Among 8 crystals that contain antimony, which one has an effective electron mass of 0.563 mₑ? The tolerance is 0.003 mₑ. Candidates are calculated one after another with r2SCAN+D4 in VASP. All calculations start from structures that r2SCAN+D3(BJ) had already relaxed.

The minimum direct gap of each candidate is known from earlier calculations. The values are listed below.

| candidate | minimum direct gap (eV) |
|---|---|
| Bi3SbTe4S2 (Cm) | 0.555 |
| Sb2TeSeS (R3m) | 0.787 |
| BiSb3Te5Se (Cm) | 0.322 |
| BiSbTeSe2 (R3m) | 0.789 |
| Bi3SbTe6 (Cm) | 0.581 |
| BiSbTe3 (P2/m) | 0.475 |
| Sb2O3 (Fd-3m) | 3.643 |
| InSbS (C2/m) | 1.597 |

Earlier results indicate a rule for crystals that contain antimony. Those with a larger minimum direct gap mostly show a larger effective electron mass. The search relies on this rule.

1. Candidate one is BiSbTe3. Its calculated effective electron mass is 0.120 mₑ.
2. The target is higher than this result. A candidate with a larger minimum direct gap is therefore chosen. Sb2O3, at 3.643 eV, gives 0.563 mₑ.

The tolerance is met by this crystal. The search took two runs in total.